### Finding the biaxial strain in its plane that gives AsP (single layer) a chosen ionisation energy

The goal here is to find the biaxial strain in its plane at which AsP (single layer) has an ionisation energy of 4.44 eV, within 0.02 eV. We answer this with PBEsol, using Quantum ESPRESSO. The runs can only be made at the following settings: -1.5, -0.75, 0, +0.75 and +1.5 %.

As a starting point, we take 0 %. The result is 4.54 eV. The value is above the target. With only one run, the direction is not yet known, so we try +1.5 % next, which gives 4.71 eV. The last two runs define a straight line, which crosses the target at about -0.88 %. At -0.75 %, the nearest available setting, the result is 4.44 eV. With this result close enough to 4.44 eV, the search ends after three runs.